# Matching a wanted band gap among crystals that contain silicon

The task: find among 9 crystals that contain silicon one whose band gap is 5.0 eV, within 0.3 eV. I worked through the candidates one at a time with HSEsol in the unnamed plane-wave code. All structures were first relaxed with PBEsol, and the calculations start from those. The mean atomic mass is already known for all candidates, as listed here:

| candidate | structure | mean atomic mass (u) |
|---|---|---|
| CaCo2Si2 | I4/mmm | 43 |
| La2NiSiTe6 | P4/mmm | 113 |
| YScSiGeO7 | P1 | 32 |
| Si2CO6 | C2 | 18 |
| Lu2Si2O7 | C2/m | 47 |
| SiGe2SnO8 | P1 | 35 |
| YAlSi2O7 | C2 | 26 |
| Si3P4 | P31c | 30 |
| TiSiO4 | P2 | 23 |

Earlier results offer a useful hint for crystals that contain silicon. Those with a higher mean atomic mass mostly have a smaller band gap, so I chose with that in mind. I began with YScSiGeO7 and got 6.3 eV. That is too high, so next comes a crystal with a higher mean atomic mass: CaCo2Si2, with 43 u. It gives 0.0 eV. By a straight line through the last two points, the target should lie at a mean atomic mass near 34 u. I chose SiGe2SnO8 (35 u) and got 4.8 eV. That value is what I was looking for, so the search ends with this crystal.